Search among crystals of space group P-3m1 for a target volume per atom

Candidates are taken from 11 crystals of space group P-3m1 and calculated one by one with UPET 0.3.1 at the PET-OMat-S level, until one has a volume per atom within 0.700 Å³ of 13.945 Å³.

Mean atomic mass of the candidates, known in advance:

| candidate | mean atomic mass (u) |
|---|---|
| Mg3Bi2 | 98.2 |
| In2Au3 | 164.1 |
| HgSnPb4S6 | 111.7 |
| NbV2 | 64.9 |
| Ni3IrSi2 | 70.7 |
| Na2CuCl3 | 36.0 |
| Ti2VCN2 | 31.1 |
| Hf6CN5 | 96.1 |
| ZrRu2N3 | 55.9 |
| Mg2CdBi2 | 115.8 |
| Ta2Nb4C3 | 85.5 |

For crystals of space group P-3m1, earlier results indicate that the volume per atom is mostly larger where the mean atomic mass is higher. Candidates are selected accordingly.

Ni3IrSi2 is calculated first. Result: 11.626 Å³. The value is too low. Ta2Nb4C3, whose mean atomic mass is higher at 85.5 u, is calculated next and gives 14.183 Å³. This crystal fits the search, which ends after two runs.